**Searching among crystals of space group P1 for a target shear modulus**

Here the question was which of 15 crystals of space group P1 reaches a shear modulus of 46 GPa, to within 3 GPa. The candidates were done one after another with MACE-MPA-0+D3(BJ) in MACE.

Earlier calculations give the mean nearest-neighbour distance for every candidate, listed here:

\begin{tabular}{lr}
\hline
candidate & mean nearest-neighbour distance (Å) \\
\hline
Na2CaZrO4 & 2.200 \\
YAl2Ga2InN6 & 1.949 \\
P8Se11O & 2.211 \\
NaLiY2S4 & 2.667 \\
Hg2GeSnAsP3 & 2.419 \\
ZrTiSi2N4O2 & 1.717 \\
Be2SiGeAs3P & 2.215 \\
Si3GeN4O2 & 1.686 \\
AlIn2Se3 & 2.514 \\
Al5InAs3P3 & 2.394 \\
YScSiGeO7 & 1.774 \\
Be4I5Br3 & 2.287 \\
In2CdSe3S & 2.557 \\
AlGa5In2O12 & 1.894 \\
Hg2GeSnAs3P & 2.458 \\
\hline
\end{tabular}

A helpful pattern from earlier work on crystals of space group P1 is that those with a larger mean nearest-neighbour distance mostly have a lower shear modulus. We can use that to decide which candidate to try. The first candidate is NaLiY2S4, and its shear modulus comes out at 37 GPa. This is less than the target, which points toward a smaller mean nearest-neighbour distance. AlIn2Se3, with 2.514 Å, gives 14 GPa. The result for AlIn2Se3 moved away from the target, against the rule of thumb, so the mean nearest-neighbour distance is not all that counts. The search goes on. Since the value falls short, the next candidate is Na2CaZrO4, whose mean nearest-neighbour distance of 2.200 Å is smaller. The result is 61 GPa. From a linear estimate based on the last two results, a mean nearest-neighbour distance of about 2.300 Å is needed. Among the remaining crystals Be4I5Br3, at 2.287 Å, is nearest to that. It gives 8 GPa. A straight line through the last two results puts the target at a mean nearest-neighbour distance of about 2.225 Å. Of the crystals left, Be2SiGeAs3P comes nearest (2.215 Å), and it gives 46 GPa. That is close enough to 46 GPa, so the search stops with this crystal.